The question is which of 11 crystals of two elements has a maximum zone-centre phonon frequency without LO shift of 208.41 cm⁻¹, within 7.00 cm⁻¹. The maximum zone-centre phonon frequency without LO shift was calculated for one candidate at a time, with rVV10 in the unnamed plane-wave code.

The table below gives the mean nearest-neighbour distance of the candidates, taken from earlier calculations.

```
candidate          mean nearest-neighbour distance (Å)
ZrS2 (CdI2 type)                                  2.59
HfSe2 (CdI2 type)                                 2.71
MoS2 (P6_3mc)                                     2.45
SnS2 (P6_3mc)                                     2.62
ZrS2 (P6_3mc)                                     2.59
GeSe (Pnma)                                       2.62
SnS2 (CdI2 type)                                  2.62
HfS2 (CdI2 type)                                  2.57
WS2 (P6_3mc)                                      2.45
MoS2 (P6_3/mmc)                                   2.44
PtS2 (P6_3mc)                                     2.43
```

For crystals of two elements, previous results indicate that the mean nearest-neighbour distance and the maximum zone-centre phonon frequency without LO shift tend to move in opposite directions: where the mean nearest-neighbour distance is larger, the maximum zone-centre phonon frequency without LO shift is mostly lower. This informs the order of candidates.

1. The first candidate is HfS2, with a calculated maximum zone-centre phonon frequency without LO shift of 321.49 cm⁻¹.
2. The value is too high. Moving to a larger mean nearest-neighbour distance, the next candidate was HfSe2, with 2.71 Å, and it gave 206.35 cm⁻¹.

This crystal is therefore the one that was sought.